### Finding the pressure that gives ZnCdO2 (I4_1/amd) its wanted lattice parameter c

This search targets a lattice parameter c of 8.812 Å, within 0.006 Å, for ZnCdO2 (I4_1/amd). The variable is the pressure, and PBEsol calculations in VASP supply each value. We restrict the runs to 0, 2.5, 5 and 10 GPa, and no intermediate settings are computed.

We begin at 10 GPa and obtain 8.721 Å.

The value so far is too low. Since pressure usually shortens the lattice parameters, the search moves to 2.5 GPa, which gives 8.808 Å. This is within the tolerance of the target value, so the search ends.